## Selecting from crystals that contain selenium by minimum direct gap

The target is a minimum direct gap of 2.93 eV, within 0.08 eV. The candidates are 12 crystals that contain selenium. Each run uses PBEsol in SIESTA on one candidate. Before these calculations, all structures were relaxed with r2SCAN.

For every candidate, the mean atomic mass is already known. It is given in the table below.

```
candidate,structure,mean atomic mass (u)
Ge3Te2Se,C2/m,92
Cd4Hg2SeS5,P3m1,91
Pb2SeS,R-3m,131
Zn4TeSe2S,Cm,72
Au3AsSe3,R3c,129
Mg2SeS,P3m1,40
Hg2Pb4SeS5,P3m1,122
Mg8Te7Se,Pmm2,73
AlGaAg2Se4,I-4,79
Cd3TeSe2,Cmc2_1,104
Pb2SeS,P4/nmm,131
Zn7Se3S4,R3m,59
```

For crystals that contain selenium, earlier results link mean atomic mass and minimum direct gap. A higher value of one mostly comes with a lower value of the other. The choice of candidates follows this.

1. The first candidate is Pb2SeS (P4/nmm). Its minimum direct gap comes out as 0.37 eV.
2. This is below the target. The next crystal is Mg2SeS, whose mean atomic mass of 40 u is lower. It gives 2.89 eV.

The tolerance is met. The search ends after two runs.